# Search among crystals that contain mercury for a target density

The question was which of 11 crystals that contain mercury has a density of 7.5 g/cm³, within 0.1 g/cm³. We calculated the density for one candidate at a time with PBEsol in VASP.

For each candidate, the mean atomic mass was known beforehand:

```json
[
  {"candidate": "CdHg3Te2Se2 (Pm)", "mean atomic mass (u)": 140.9},
  {"candidate": "MgHgSe2 (P6_3mc)", "mean atomic mass (u)": 95.7},
  {"candidate": "MgZn2HgSe2S2 (Ima2)", "mean atomic mass (u)": 72.2},
  {"candidate": "Zn2BeHgTe4 (Pmm2)", "mean atomic mass (u)": 106.3},
  {"candidate": "Ba2ZnHgO4 (P4/mmm)", "mean atomic mass (u)": 75.6},
  {"candidate": "Hg2TeSe (P3m1)", "mean atomic mass (u)": 151.9},
  {"candidate": "HgPb5Se2S4 (P-6m2)", "mean atomic mass (u)": 126.9},
  {"candidate": "Ag2HgSnSe2S2 (Cm)", "mean atomic mass (u)": 94.6},
  {"candidate": "CaHfAg7Hg3 (Pm)", "mean atomic mass (u)": 131.3},
  {"candidate": "BeHg2Te2Se (I-4m2)", "mean atomic mass (u)": 124.1},
  {"candidate": "Hg2P3Cl (C2/c)", "mean atomic mass (u)": 88.3}
]
```

Among crystals that contain mercury, a higher mean atomic mass had mostly gone with a higher density in earlier results, and we chose candidates accordingly.

The first candidate was Hg2P3Cl, and its density came out as 6.8 g/cm³. The result fell short of the target, so we went to MgHgSe2, whose mean atomic mass of 95.7 u is higher. It gave 5.8 g/cm³. This went the wrong way for MgHgSe2, contrary to the rule of thumb. Clearly the mean atomic mass did not account for everything, and the search continued. Since the result was too low, we chose BeHg2Te2Se, with a higher mean atomic mass (124.1 u). Its result was 7.3 g/cm³. From a linear estimate through the last two results, the target lay near a mean atomic mass of 127.9 u. Of the candidates left, HgPb5Se2S4 came closest with 126.9 u. It gave 6.7 g/cm³. HgPb5Se2S4 did not follow the rule of thumb: its result lay further from the target. The mean atomic mass was not all that mattered, so we kept going. Since the result was too low, we chose CdHg3Te2Se2, with a higher mean atomic mass (140.9 u). Its result was 7.4 g/cm³. It was within the tolerance, so this crystal was the one sought and the search stopped.